A crystal with a bulk modulus of 69 GPa, within 10 GPa, was searched for among 9 crystals that contain nitrogen. To this end, the bulk modulus was computed with MACE 0.3.16, using MACE-MPA-0, for one candidate at a time. The volume per atom of each candidate, as known from earlier calculations, is listed in the following table.

| candidate | volume per atom (Å³) |
|---|---|
| Li2SnN2 (P-3m1) | 10.351 |
| Al2Ga3InN6 (P3m1) | 11.985 |
| Ti5NbN6 (C2/m) | 9.756 |
| Sc2Ga5InN8 (P-42m) | 12.882 |
| WMo2N3 (C2/m) | 9.935 |
| Ti2N2O (Cmc2_1) | 16.856 |
| Ta2NbCN2 (Amm2) | 11.568 |
| In3AgSe2N2 (P-4m2) | 21.627 |
| Ta4NbMoC2N4 (P3m1) | 10.944 |

Earlier results for crystals that contain nitrogen show that those with a larger volume per atom mostly have a lower bulk modulus. This trend was used to guide the choice of candidates.

1. For Al2Ga3InN6, the first candidate, the bulk modulus was calculated as 162 GPa.
2. This result is too high, so a crystal with a larger volume per atom was chosen next: Sc2Ga5InN8, whose volume per atom is 12.882 Å³. It gave 128 GPa.
3. As the value was too high, Ti2N2O was taken next because of its larger volume per atom of 16.856 Å³. A value of 70 GPa was obtained.

With this value, the crystal sought was found, and no further candidates were examined.